This section determines the strain along [100] under uniaxial stress at which the volume per atom of Au4Pb2SbP3 (Cm) reaches 23.583 Å³, within 0.010 Å³. The question is answered by calculations with PET-MAD-S 1.6 in UPET. Calculations can be performed only at the following settings: -2, -1, 0, +1 and +2 %.

The starting point is 0 %, which gives 23.501 Å³. It is known that stretching a crystal usually gives it more volume. As the value at this stage is too low, the search proceeds to +2 %, which gives 23.649 Å³. A straight line fitted to the last two values meets the target at approximately +1.1 %. The run at +1 %, the setting closest to this estimate, returns 23.577 Å³. The target is thereby reached within the tolerance, and the search closes after three runs.

For reference, the runs are tabulated below in the order of their execution.

```
strain (%)  volume per atom (Å³)
0                         23.501
2                         23.649
1                         23.577
```